# Searching films with (100) faces for a given minimum direct gap

Among 12 films with (100) faces, the goal is a minimum direct gap of 3.59 eV, within 0.10 eV. Candidates are calculated individually with r2SCAN using VASP.

For each candidate we already have the mean nearest-neighbour distance from earlier calculations:

| candidate | crystal structure | film | mean nearest-neighbour distance (Å) |
|---|---|---|---|
| TiGeO4(100) | P-42_1m | 4.6 Å | 1.814 |
| In3SbAsP(100) | Imm2 | 4.4 Å | 2.578 |
| CdBiS2Br(100) | C2/m | 19.9 Å | 2.618 |
| SrCaTi2O6(100) | I-42m | 5.4 Å | 1.955 |
| HfO2(100) | P4_2/nmc | 8.9 Å | 2.043 |
| Sr2TiSnO6(100) | I4/m | 8.4 Å | 2.043 |
| ZrHfS4(100) | I-4m2 | 5.1 Å | 2.415 |
| Ga2In3P5(100) | C2 | 13.5 Å | 2.425 |
| GaIn2SbAs2(100) | Imm2 | 8.6 Å | 2.548 |
| CdHgS2(100) | Pca2_1 | 3.6 Å | 2.464 |
| Pb4TeSeS2(100) | C2/m | 7.0 Å | 2.769 |
| Al2BAsP2(100) | Imm2 | 5.5 Å | 2.112 |

Among films with (100) faces, the earlier results show a trend: a larger mean nearest-neighbour distance mostly comes with a smaller minimum direct gap. This tells us where to look. For the first calculation I took CdBiS2Br(100). The result is 1.12 eV. Too low, so the next choice is SrCaTi2O6(100), whose mean nearest-neighbour distance is smaller at 1.955 Å. The result is 3.62 eV. This crystal matches the target within tolerance, which ends the search.